Using LDA in CP2K 2026.2, we search for the biaxial strain in the (001) plane at which the volume per atom of NiCu (P4/mmm) equals 10.316 Å³, give or take 0.009 Å³. Since calculations could be done at -2.4, -1.6, -0.8 and 0 % only, the question must be answered among these values.

We begin at -0.8 % and obtain 10.447 Å³. With the value too high, the relevant fact is that stretching a crystal usually gives it more volume. Accordingly the next run uses -1.6 %, giving 10.383 Å³. A straight line through the last two runs reaches the target at about -2.44 %. The nearest available setting is -2.4 %, which gives 10.316 Å³. That is close enough to 10.316 Å³, and the search stops after three runs.